The search concerns which of 8 crystals of space group Pm-3n has a density of states near the Fermi level of 1.483 states/eV per atom to within 0.030 states/eV per atom. Candidates are evaluated one by one using MS2 in VASP 6.6.1. The geometries used here were obtained from an earlier relaxation with PBEsol.

Known values of the mean atomic mass are given for all candidates in the following table.

```
candidate	mean atomic mass (u)
Ta3Au	184.95
Zr3Au	117.66
Nb3Ir	117.73
V3Ge	56.36
V3Sn	67.88
V3Si	45.23
Ti3Sb	66.34
Nb3Os	117.24
```

Earlier results for crystals of space group Pm-3n show that a higher mean atomic mass mostly goes with a lower density of states near the Fermi level, and this trend is used to guide the choice of candidates.

The search begins with Nb3Ir, for which a density of states near the Fermi level of 0.621 states/eV per atom is calculated.

The value falls short of the target, so a candidate with a lower mean atomic mass is chosen. For V3Si (45.23 u), 1.464 states/eV per atom is obtained.

This crystal is therefore the one sought, and the search was ended after two runs.